The aim here is to find the thickness of a film with (001) faces at which NiSi (P2_13) has a surface energy of 1.024 J/m², within 0.007 J/m². The surface energy was calculated with PET-OMAD-S in UPET 0.3.1. Only the settings 4.5, 6.8, 9 and 11.3 Å are accessible in these calculations.

At 9 Å, the first calculation yields 0.984 J/m². Because the value is too low and one run gives no direction, we made a second run at 4.5 Å. This yields 1.107 J/m². The target therefore lies between the results at 4.5 Å and 9 Å, so the next run is at 6.8 Å, between the two. It gives 1.022 J/m². The result falls within the tolerance, which completes the search after three runs.